For LiF (rock salt), find the share of Li replaced by Na that gives a lattice parameter a of 4.65 Å, within 0.03 Å. Method PBEsol, program Quantum ESPRESSO. Settings other than 0, 25, 75 and 100 % cannot be run.

Run 1, at 75 %, gives 4.53 Å. Too low. A second run at 25 % shows which way to go. It gives 4.23 Å. A straight line through the last two runs reaches the target near 95 %. The nearest available setting is 100 %, which gives 4.65 Å. This meets the target: 100 %, with 4.65 Å, after three runs.